## Matching a wanted density for Ru3Mo3P2 (Pm) by adjusting the pressure

Find the pressure for which the density of Ru3Mo3P2 (Pm) is 9.96 g/cm³, to within 0.01 g/cm³. The density comes from LDA calculations in SIESTA. The available settings are 0, 2, 4 and 6 GPa. There are no runs at any other setting.

The first calculation, at 6 GPa, yields 10.03 g/cm³.

We know that pressure raises the density. With the current value too high, that points to 4 GPa, and the run there gives 9.96 g/cm³. That is close enough to 9.96 g/cm³, within the tolerance, so the search ends after two runs.